Calculations with PET-OMAD-S in UPET 0.3.1 were made to find at which pressure the density of SrBiNO2 (I4/mcm) would come to 8.16 g/cm³, with a tolerance of 0.02 g/cm³. No settings other than 0, 2.5, 5 and 7.5 GPa could be used for the runs.

The value obtained in the first run, at 0 GPa, was 7.69 g/cm³.

The value obtained so far was too low. Since pressure raises the density, the next run used 5 GPa, which gave 8.02 g/cm³.

A straight line through the last two runs reached the target at about 7.1 GPa. The nearest available setting was 7.5 GPa, which gave 8.17 g/cm³.

It fell within the tolerance, so the search stopped at this point.

For reference, every run of this search is collected below in chronological order.

```
pressure (GPa)  density (g/cm³)
0                          7.69
5                          8.02
7.5                        8.17
```